Among 11 crystals of space group Fmm2, the aim was to find one whose maximum atomic spin moment is 0.699 μB, give or take 0.060 μB. Each candidate was calculated in turn with PBE, using the unnamed code.

The table below gives the volume per atom for each candidate, taken from earlier calculations.

```
candidate      volume per atom (Å³)
NiPdRu                         13.7
NiCuIr                         13.0
Cr2Fe2Ni                       11.4
NiAgRu                         14.5
Co3Ni2CuRh2                    12.1
MnFeNi                         11.0
V4Co2Ni2SiGe3                  14.0
NiCuRh                         12.7
FeCo3B2                         8.8
CoNi2Cu3Rh2                    12.3
Fe3CoB2                         8.9
```

I chose candidates with one trend in mind: in earlier results for crystals of space group Fmm2, those with a larger volume per atom tend to have a smaller maximum atomic spin moment.

The search began with V4Co2Ni2SiGe3, giving 0.553 μB. Too low, so I moved to a crystal with a smaller volume per atom, namely NiPdRu (13.7 Å³), which gave 0.416 μB. The result for NiPdRu moved away from the target, against the rule of thumb, so the volume per atom is clearly not all that counts. With the result too low, I turned to NiCuIr, which has a smaller volume per atom (13.0 Å³), and obtained 0.557 μB. Fitting a straight line to the last two results gives a volume per atom of 12.3 Å³ or so for the target. Among the rest, CoNi2Cu3Rh2 is closest at 12.3 Å³, and its value came to 1.739 μB. A straight line through the last two results puts the target at a volume per atom of about 12.9 Å³. Of those left, NiCuRh comes nearest with 12.7 Å³, and it gave 0.647 μB. This crystal fits the target, so no further candidates needed checking.